Determination of the share of As replaced by P at which Al2BiAs (R3m) attains a specified lattice parameter c

Calculations with PET-MAD-S 1.6, carried out in UPET, were used to determine the share of As replaced by P at which the lattice parameter c of Al2BiAs (R3m) equals 20.86 Å within 0.01 Å. Calculations are available only at the following settings: 0, 25, 50, 75 and 100 %.

The search begins at 100 %, where the result is 20.80 Å. A value that is too low at the outermost setting leaves only one direction open. This was the outcome of the first run, and the search continued with 50 %, which gave 20.93 Å. A straight line through the last two runs reaches the target at about 77 %. The nearest available setting is 75 %, which gives 20.87 Å. This is within the tolerance, and the search ends here.

The runs described above are listed in the table below in the order in which they were carried out.

| share replaced (%) | c (Å) |
|---|---|
| 100 | 20.80 |
| 50 | 20.93 |
| 75 | 20.87 |